The aim is to determine the pressure at which the lattice parameter a of HfSi4Ge4C (R3m) reaches 3.4483 Å to within 0.0060 Å. The question is addressed through calculations with r2SCAN in VASP 6.6.1. Runs were possible at 0, 2.5, 5 and 7.5 GPa only, and the discussion below is confined to these settings.

The first calculation, at 2.5 GPa, gives 3.5278 Å. At 5 GPa, the calculation gives 3.4875 Å. This setting was selected because the preceding value was too high and because pressure usually shortens the lattice parameters.

Drawing a straight line through the two most recent results, the target would be met at approximately 7.4 GPa. The calculation is therefore made at 7.5 GPa, the nearest available setting, and gives 3.4480 Å. The result agrees with the target of 3.4483 Å to within the tolerance, so no further runs are required.

The table that follows records each run in turn, from the first to the last.

| pressure (GPa) | a (Å) |
|---|---|
| 2.5 | 3.5278 |
| 5 | 3.4875 |
| 7.5 | 3.4480 |